**Which strain along [001] under uniaxial stress gives Al4Sb2AsP (Cm) the wanted minimum direct gap**

Here is how I found the strain along [001] under uniaxial stress at which Al4Sb2AsP (Cm) has a minimum direct gap of 1.620 eV, to within 0.004 eV. All runs were done with RS-DDH in VASP 6.6.1. Before these calculations, the structures were relaxed with HSE06. Runs are possible only at -3, -1.5, 0, +1.5 and +3 %, so that is the set of settings to choose from.

The first setting was 0 %, with a result of 1.593 eV. The value was too low. A single run says nothing about the direction, so the second run went to −1.5 %, where the result was 1.610 eV. Drawing a straight line through the last two results puts the target at roughly −2.4 %. The closest setting I could use was −3 %, and there the result was 1.621 eV. Since this lies within the tolerance, the search was complete after three runs.